The target is a minimum direct gap of 7.72 eV for SnO2 (rutile), within 0.01 eV, and the setting to find is the biaxial strain in the (100) plane. The runs used ωB97X in VASP. The structures used here were relaxed beforehand with r2SCAN. We can only run the calculations at -0.75, 0, +0.75 and +1.5 %.

Starting at 0 % gives 7.82 eV.

That is too high, and one run does not show which way to go, so the second run is at −0.75 %. It gives 7.92 eV.

Drawing a straight line through the last two results puts the target near +0.75 %. I ran the nearest setting, +0.75 %, and got 7.72 eV.

This meets the target of 7.72 eV within the tolerance, and the search stops after three runs.

All runs described above are listed below in the order they were made.

\begin{tabular}{lr}
\hline
strain (\%) & minimum direct gap (eV) \\
\hline
0 & 7.82 \\
-0.75 & 7.92 \\
0.75 & 7.72 \\
\hline
\end{tabular}